### Data on SiGe2SnO8 (Imm2): pressure and the resulting lattice parameter a

Runs with LDA in GPAW are used to find the pressure at which SiGe2SnO8 (Imm2) has a lattice parameter a of 6.2043 Å, to within 0.0050 Å. Calculations are available only at the following settings: 0, 4, 8 and 12 GPa.

The first setting tried is 8 GPa, and the value there is 6.1355 Å. It is known that pressure usually shortens the lattice parameters. With the current value too low, the next run therefore uses 0 GPa and returns 6.2048 Å. The result agrees with the target of 6.2043 Å within the tolerance, so the search stops here. Between the runs, interpolation puts exactly 6.2043 Å at about 0.06 GPa.